## Target Young's modulus among crystals of space group P1

Here I try to find, out of 11 crystals of space group P1, one whose Young's modulus is 61.92 GPa within 3.00 GPa. Each candidate is calculated separately with GFN1-xTB in tblite.

I list below the mean nearest-neighbour distance of each candidate, as known from earlier calculations.

```
candidate       mean nearest-neighbour distance (Å)
HfSi4PbN8                                    1.7941
Co2Ni2Si3Ge                                  2.3368
TaW2MoS8                                     2.4156
Al3Ga2InAs4P2                                2.4068
HfW3Se8                                      2.5392
Al3Ga2InAs3P3                                2.4125
Sc2Al6Ga3InP12                               2.3777
Al2Ga3InP6                                   2.4053
Al5InAs2P4                                   2.4000
Al3Ga3AsP5                                   2.4028
AlGa3In2As3P3                                2.4257
```

Among crystals of space group P1, those with a larger mean nearest-neighbour distance have mostly shown a lower Young's modulus in earlier results. I relied on this when selecting candidates.

Al3Ga3AsP5 comes first, and its Young's modulus is 90.34 GPa. To bring the value down, I pick HfW3Se8, with a larger mean nearest-neighbour distance (2.5392 Å), and get 60.48 GPa. With this result, the search is complete. This is the crystal I was after.